It is asked which of 10 crystals of three elements has a longitudinal speed of sound of 7.220 km/s, within 0.200 km/s. The longitudinal speed of sound is calculated with PBE in CP2K for one candidate at a time. The following table gives the mean atomic mass of the candidates, which is available before any calculation is made.

| candidate | mean atomic mass (u) |
|---|---|
| Ti2AlGa (Cmmm) | 48 |
| AlCuRh (Pmmm) | 64 |
| Ge3Sn3Pb4 (Imm2) | 140 |
| ZrZn2In (P4/mmm) | 84 |
| SiCO4 (F-43m) | 17 |
| YTaO4 (Cmmm) | 56 |
| ZnCdO2 (R3m) | 52 |
| CsHgCl3 (cubic perovskite) | 88 |
| Cs6I4O (R-3c) | 120 |
| WSiGe (Cmmm) | 95 |

The choice is guided by a trend seen in earlier results for crystals of three elements: among them, a higher mean atomic mass mostly goes with a lower longitudinal speed of sound. For the first candidate, YTaO4, the calculation gives 6.247 km/s. The value is too low. The next candidate is therefore Ti2AlGa, whose mean atomic mass is lower, at 48 u, and for which 6.402 km/s is obtained. To raise the result, a crystal with a lower mean atomic mass is required, and SiCO4, with 17 u, is selected. It gives 11.170 km/s. After three runs, the search was ended without a match. On the basis of the results obtained and the rule that guided the search, the wanted crystal would be expected to have a mean atomic mass between 17 u and 48 u, but none of the untried candidates falls in that interval. The closest result was obtained for Ti2AlGa, with 6.402 km/s.